**Search over strain along [0001] under uniaxial stress for the target uniaxial stress of RbC8 (P6/mmm)**

We looked for the strain along [0001] under uniaxial stress at which the uniaxial stress of RbC8 (P6/mmm) comes to −1.03 GPa, allowing a tolerance of 0.10 GPa. Each run used LDA in VASP 6.6.1. Calculations are available only at the following settings: -2, -1, +1 and +2 %.

A first calculation at −1 % yields −0.51 GPa. The value so far is too high. Since more stretching needs more tensile stress, the next setting to try is −2 %, which gives −1.07 GPa. That meets the target within the tolerance, which ends the search after two runs. An interpolation between the runs puts the point where the value equals −1.03 GPa at about −1.93 %.